## The net spin moment per atom across films that contain palladium and the search for a chosen value

The question addressed here is which of 16 films that contain palladium has a net spin moment per atom of 2.02 μB, within 0.06 μB. The net spin moment per atom is calculated with PBE in Quantum ESPRESSO for one candidate at a time. The density of states near the Fermi level of each candidate, known from earlier calculations, is listed in the following table.

| candidate | crystal structure | film | DOS within 0.2 eV of the Fermi level (states/eV per atom) |
|---|---|---|---|
| Ni5Pd(100) | C2/m | 18.6 Å | 1.775 |
| Fe3CoPd(0001) | – | 8 Å, Pd at the surface | 0.957 |
| MnCo2Pd(110) | P4mm | 3.9 Å | 1.201 |
| MnCoNiPd(110) | Pmm2 | 6.5 Å | 0.948 |
| Ni2Pd(101) | I4/mmm | 12.9 Å | 1.734 |
| Fe3Co2Pd(100) | Cmmm | 6.0 Å | 0.846 |
| MnCoPd2(110) | Pmmm | 6.7 Å | 1.001 |
| NiPdPt2(110) | Pmmm | 6.7 Å | 1.785 |
| CoNiPd(100) | I4mm | 5.3 Å | 1.313 |
| FePd3(111) | Cu3Au type | 9.0 Å | 0.821 |
| Fe2CoPd(110) | P4/mmm | 5.8 Å | 0.687 |
| Ni3Pd(111) | Cu3Au type | 6.3 Å | 1.973 |
| Co2Pd7(110) | – | 12 Å, Co at the surface | 1.585 |
| FePd(11-20) | WC type | 4.1 Å | 1.132 |
| Co2Pd(10-10) | CdI2 type | 6.8 Å | 1.094 |
| Ni3PdPt(100) | – | 8 Å, Pd at the surface | 1.639 |

The choice of candidates is guided by earlier results for films that contain palladium, in which the net spin moment per atom is mostly smaller where the density of states near the Fermi level is higher.

Starting with Ni3Pd(111), the calculation gives a net spin moment per atom of 0.66 μB.

Since this is too low, a crystal with a lower density of states near the Fermi level is taken next: Co2Pd(10-10), with a density of states near the Fermi level of 1.094 states/eV per atom, which gives 1.33 μB.

The result lies below the target, so the next candidate should have a lower density of states near the Fermi level. This is FePd3(111), whose density of states near the Fermi level is 0.821 states/eV per atom, and it yields 1.07 μB.

The outcome for FePd3(111) goes against the rule of thumb, since it lies further from the target, and so the density of states near the Fermi level cannot be all that matters. The search carries on. With the value too low, the next choice is Fe2CoPd(110), which has a lower density of states near the Fermi level of 0.687 states/eV per atom and gives 2.01 μB.

This crystal is therefore the one that was sought, and the search ends here.